This search goes through 9 crystals that contain molybdenum, calculating the formation energy of each in turn with PBE in VASP 6.6.1, until one reaches 0.28 eV/atom within 0.07 eV/atom.

From earlier calculations, each candidate has a known mean nearest-neighbour distance:

| candidate | mean nearest-neighbour distance (Å) |
|---|---|
| LaMo6Se8 (R-3) | 2.580 |
| Na2TiMoO6 (Pmm2) | 1.944 |
| VMo3P4 (Pmm2) | 2.429 |
| MoP (Pnma) | 2.463 |
| VWMo2O8 (Pmmm) | 1.966 |
| Cr2MoSn6 (C222) | 2.917 |
| ZrMoO2 (P-6) | 2.144 |
| Mo8N5 (Cmmm) | 2.125 |
| VMoS5 (I4mm) | 2.214 |

The choice is guided by earlier results for crystals that contain molybdenum: where the mean nearest-neighbour distance is larger, the formation energy is mostly higher too.

A first calculation, for ZrMoO2, returns −1.62 eV/atom. Below target, so the search moves to a larger mean nearest-neighbour distance: Cr2MoSn6 at 2.917 Å gives 0.32 eV/atom. With a result matching 0.28 eV/atom, this crystal is the one looked for. It took two runs.